Calculations at the PBE level in CP2K are used here to find at which pressure the lattice parameter a of Pt3Ge (C2/m) equals 7.870 Å, within 0.009 Å. The available settings are 0, 3, 6 and 12 GPa, and runs at settings in between are not possible.

Starting at 0 GPa, the calculation gives 7.965 Å. Our value at this stage is too high, and pressure usually shortens the lattice parameters. The next setting is therefore 3 GPa, with a result of 7.915 Å. A straight line through the last two runs reaches the target at about 5.7 GPa. The nearest available setting is 6 GPa, which gives 7.870 Å. That is close enough to 7.870 Å, and the search stops after three runs.

All of the runs mentioned above appear in the following table, in the order they were carried out.

```
pressure (GPa)  a (Å)
0               7.965
3               7.915
6               7.870
```